### Tuning the lattice parameter c of Hf3Si3N8 (Imm2) by pressure

Task: find the pressure at which Hf3Si3N8 (Imm2) has a lattice parameter c of 8.569 Å (tolerance 0.010 Å). Calculations are run with r2SCAN in VASP 6.6.1. The available settings are limited to 0, 4, 8 and 16 GPa.

The first run is made at 4 GPa. Result: 8.769 Å. The value so far is too high. Since pressure usually shortens the lattice parameters, the next setting was taken on the side this indicates: 8 GPa, which gave 8.700 Å. By a straight line through the two latest results, the target lies at about 15.6 GPa. The run at 16 GPa, nearest to it, gives 8.571 Å. This is within the tolerance, and the search ends.